# A search among crystals of 5 elements for a chosen band gap

The task is to identify, from 8 crystals of 5 elements, a crystal whose band gap equals 4.70 eV within 0.20 eV. I proceed candidate by candidate, calculating the band gap with PBEsol in Quantum ESPRESSO.

Earlier calculations provide the formation energy of every candidate, and I collect them here.

```
candidate       structure  formation energy (eV/atom)
Al8CoPtRh4Ru2        I4mm                      −0.919
Mg8Hg4Te7Se4S        P3m1                      −0.665
Li2Ta2SiGeO10          C2                      −2.598
ZnCdWMoO8              P2                      −1.865
Zr2Hf2Si3GeO16      P-4m2                      −3.101
Ba2Sc4ZrHfO12          Pm                      −3.396
Mn6Ga2Fe6AsP        I-42m                      −0.119
Au4SiPbSb2P2         Amm2                       0.185
```

For crystals of 5 elements, previous results indicate that the band gap is mostly smaller when the formation energy is higher. This tells me which candidate to take next.

A first calculation, for Li2Ta2SiGeO10, gives 3.84 eV.

The result is below the target. Moving to a lower formation energy, I took Zr2Hf2Si3GeO16, at −3.101 eV/atom, which gives 4.72 eV.

With this, I have found the crystal sought. The search took two runs.